Tuning InTe (rock salt) to a chosen mean nearest-neighbour distance by varying the pressure

For InTe (rock salt), we look for the pressure at which the mean nearest-neighbour distance comes to 3.094 Å within 0.002 Å. All runs use r2SCAN and are done in GPAW. Runs can be done at 0, 0.5, 1 and 2 GPa, but not at any setting in between or beyond.

The search begins at 0 GPa, with a result of 3.106 Å.

So far the value is too high. Since pressure usually brings the atoms closer together, the next setting to try is 0.5 GPa, which gives 3.095 Å.

This lies within the tolerance, and we stop here after two runs.